Which of the crystals of space group P6/mmm that contain boron reaches a chosen density of states near the Fermi level

We look among 8 crystals of space group P6/mmm that contain boron for one whose density of states near the Fermi level equals 0.10 states/eV per atom to within 0.01 states/eV per atom. Each candidate in turn receives an SCAN calculation in VASP.

For each candidate, the mean nearest-neighbour distance is already known from previous calculations. The table collects these values.

```
candidate  mean nearest-neighbour distance (Å)
TaB2                                      1.99
HfB2                                      2.03
NbB2                                      2.00
ScB2                                      2.05
TiB2                                      1.95
MoB2                                      1.96
VB2                                       1.91
ZrB2                                      2.07
```

The choice of the next candidate follows a trend seen in earlier results for crystals of space group P6/mmm that contain boron: a larger mean nearest-neighbour distance mostly comes with a lower density of states near the Fermi level.

1. We begin with MoB2, which gives 0.47 states/eV per atom.
2. We are above the target and move to ZrB2, whose mean nearest-neighbour distance of 2.07 Å is larger. This gives 0.10 states/eV per atom.

Here the result agrees with the target of 0.10 states/eV per atom, which identifies this crystal as the one sought.